Using vdW-DF-C09 in SIESTA, we calculate the density of 11 crystals that contain arsenic one by one until one reaches 6.49 g/cm³ within 0.10 g/cm³.

We start from the mean atomic mass, which the table gives for each candidate.

\begin{tabular}{lr}
\hline
candidate & mean atomic mass (u) \\
\hline
NiAsSe (Immm) & 70.86 \\
In6SbAsP4 (C222) & 84.12 \\
Al6SbAsP4 (C222) & 40.21 \\
Al6AsP5 (P3m1) & 32.64 \\
LiAsBr4 (R-3m) & 66.91 \\
Ag3AsSe4 (I-42m) & 89.30 \\
Lu2VAsS8 (I-4m2) & 61.02 \\
Ga2In2AsP3 (R3m) & 67.12 \\
Cd3SbAs (Pm-3m) & 106.78 \\
AlB3As2P2 (Cm) & 33.90 \\
GaIn4Sb2As3 (R3m) & 99.73 \\
\hline
\end{tabular}

The choice follows a trend in earlier results for crystals that contain arsenic: a higher mean atomic mass usually comes with a higher density.

The search starts with Lu2VAsS8 and yields 4.37 g/cm³. Too low. The next candidate, GaIn4Sb2As3, has a higher mean atomic mass (99.73 u) and yields 5.45 g/cm³. The value falls short, so we move to Cd3SbAs, with a higher mean atomic mass of 106.78 u. It returns 6.50 g/cm³. That matches the target of 6.49 g/cm³, and the search stops after three runs.